Goal: an ionisation energy of 5.03 eV, within 0.10 eV, among 14 films with (100) faces. Candidates are run singly with LDA in VASP. The table lists the band gap of every candidate, taken from earlier calculations.

| candidate | crystal structure | film | band gap (eV) |
|---|---|---|---|
| Li2Bi2Se3S(100) | Imm2 | 11.2 Å | 0.72 |
| SiGe2(100) | Pmn2_1 | 7.8 Å, H-capped | 1.12 |
| ZnHgF4(100) | Cmmm | 14.0 Å | 1.32 |
| Li3AlGa2O6(100) | C2/m | 8.6 Å | 2.13 |
| Bi2Se3(100) | Pnma | 5.8 Å | 0.88 |
| Ga3Sb2As(100) | I-4m2 | 4.2 Å | 0.74 |
| Sc2GeTe2Se2(100) | Imm2 | 5.6 Å | 0.48 |
| SiGeO4(100) | Pmn2_1 | 8.3 Å | 1.27 |
| HfTiO4(100) | P-42_1m | 9.3 Å | 2.99 |
| ZrO2(100) | P4_2/nmc | 10.7 Å | 3.35 |
| LaLuO3(100) | Pnma | 5.9 Å | 2.99 |
| Zr2TeSO2(100) | P2_1 | 17.4 Å | 0.96 |
| CeO2(100) | I4_1/amd | 4.2 Å | 1.67 |
| TaNbO5(100) | Pmn2_1 | 5.7 Å | 2.23 |

For films with (100) faces, earlier results link a larger band gap to a higher ionisation energy in most cases. This trend guides which candidate comes next.

1. Candidate one, HfTiO4(100), yields 7.86 eV.
2. To bring the value down, Sc2GeTe2Se2(100) (band gap 0.48 eV, so smaller) is tried: 4.86 eV.
3. From a straight line through the last two points, the target lies at a band gap of roughly 0.62 eV. Li2Bi2Se3S(100), with 0.72 eV, comes closest and gives 5.03 eV.

With this result inside the tolerance, this crystal is the answer. The search ends.